The aim is to find, by calculation with PBEsol in the unnamed plane-wave code, the pressure for which the lattice parameter c of ThCr2Ge2 (I4/mmm) equals 10.54 Å within 0.01 Å. Calculations are available at 0, 2.5, 5 and 7.5 GPa and at no other settings.

At 0 GPa, the starting point, the result is 10.60 Å. With the current result too high, the next step follows from the fact that pressure usually shortens the lattice parameters. That step is 5 GPa, and its value is 10.50 Å. Fitting a straight line to the last two runs gives an estimate of about 3.0 GPa for the target. With 2.5 GPa as the nearest available setting, the result is 10.54 Å. That is close enough to the target of 10.54 Å, so no further run is needed.

In the table below, the runs are listed once more, in the order in which they were performed.

| pressure (GPa) | c (Å) |
|---|---|
| 0 | 10.60 |
| 5 | 10.50 |
| 2.5 | 10.54 |